Finding the pressure that gives ZrO2 (fluorite) a chosen volume per atom

For ZrO2 (fluorite), we look for the pressure at which the volume per atom comes to 10.693 Å³, within 0.020 Å³. Each run is a calculation with PBEsol in Quantum ESPRESSO 7.5. Calculations are available only at the following settings: 0, 3, 6 and 9 GPa.

A first run at 0 GPa yields 10.829 Å³. The value so far is too high. Since pressure lowers the volume per atom, the next setting should lie on the side this indicates, so we try 6 GPa. It gives 10.588 Å³. A linear estimate from the last two runs puts the target at about 3.4 GPa. The nearest setting we can use is 3 GPa, and it gives 10.705 Å³. With this, the target of 10.693 Å³ is met within the tolerance, and the search is complete.